# Reaching a target lattice parameter a in InB7N8 (Amm2) through the pressure

The task is to find the pressure that gives InB7N8 (Amm2) a lattice parameter a of 2.5879 Å within 0.0010 Å. Each run is a rev-vdW-DF2 calculation in VASP. Calculations can only be done at 0, 1, 2 and 4 GPa.

I started at 0 GPa, which gives 2.5960 Å. So far the value is too high. The next setting follows from the fact that pressure usually shortens the lattice parameters, which points to 1 GPa. Its result is 2.5933 Å. The direction was right, but the step was too small. Going further to 2 GPa gives 2.5908 Å. The straight line through the two most recent points crosses the target at about 3.2 GPa. Running at 4 GPa, the nearest option, gives 2.5860 Å. The target of 2.5879 Å lies between the results for the neighbouring settings 2 GPa and 4 GPa, but neither is within the tolerance. The closer one is 4 GPa, at 2.5860 Å. A straight line between the two results reaches the target at about 3.2 GPa.

Here are all the runs described above, in the order they were made:

```
pressure (GPa)	a (Å)
0	2.5960
1	2.5933
2	2.5908
4	2.5860
```